This section determines the share of Nb replaced by Ta that gives Nb (bcc) a lattice parameter a of 3.305 Å, within 0.001 Å, from PBE calculations in GPAW. The available settings are limited to 0, 25, 50, 75 and 100 %.

We start at 100 % and obtain 3.321 Å. The result at the extreme setting exceeds the target, which leaves settings on a single side. Of these, 50 % is the next to run, and it returns 3.312 Å. A straight line through the last two runs reaches the target at about 11 %. The nearest available setting is 0 %, which gives 3.305 Å. This value is within the tolerance, which ends the search.